Our aim is a crystal with a volume per atom of 12.88 Å³, within 0.30 Å³, among 13 crystals that contain platinum. We calculate candidates one after the other with LDA in GPAW. We already know the mean atomic mass of all candidates, as the following table shows.

| candidate | mean atomic mass (u) |
|---|---|
| Li2GaPt (F-43m) | 69.67 |
| CoPtSi (half-Heusler) | 94.03 |
| Pt8Si5Ge3 (Pm) | 119.93 |
| PtSn (NiAs type) | 156.90 |
| Ti2PtIrSi4 (Pm) | 74.42 |
| Pt5Mo (Cm) | 178.56 |
| LuYPt2Sb2 (P-4m2) | 149.59 |
| YScPt2Sb2 (P-4m2) | 127.92 |
| AlPt (P2_13) | 111.03 |
| NiPtRu2 (P-6m2) | 113.98 |
| Cu2Pt (Immm) | 107.39 |
| CeInPt (P-62m) | 150.01 |
| NiPtGe2 (Pmc2_1) | 99.76 |

The choice follows a trend from earlier results for crystals that contain platinum: where the mean atomic mass is higher, the volume per atom is mostly larger.

Our first calculation, for NiPtGe2, yields a volume per atom of 14.27 Å³. Too high. We therefore turn to CoPtSi, whose mean atomic mass is lower at 94.03 u, and obtain 13.25 Å³. The result is too high, so we move to a crystal with a lower mean atomic mass: Ti2PtIrSi4, with 74.42 u. It gives 13.78 Å³. This time the rule of thumb fails: Ti2PtIrSi4 moves the result away from the target. We keep in mind that mean atomic mass is not all that counts and go on. To bring the value down, we take Li2GaPt, a crystal with a lower mean atomic mass of 69.67 u. The result is 13.11 Å³. With this result the crystal matches 12.88 Å³, and the search stops after four runs.